For Rb2PdC2 (P-3m1), we search for the biaxial strain in the (0001) plane that yields a volume per atom of 28.2 Å³ within 0.1 Å³, running PBE calculations in VASP. Only the settings -1.5, -0.75, 0, +0.75 and +1.5 % enter the calculations, so the answer must come from among them.

Starting at -1.5 %, we find 26.6 Å³. The value so far is too low. Since stretching a crystal usually gives it more volume, the search moves to -0.75 %, which gives 27.0 Å³. Drawing a straight line through the two latest results puts the target near +1.50 %. At +1.5 %, the closest setting on offer, the result is 28.2 Å³. This meets the target of 28.2 Å³ within the tolerance, so no further runs are needed.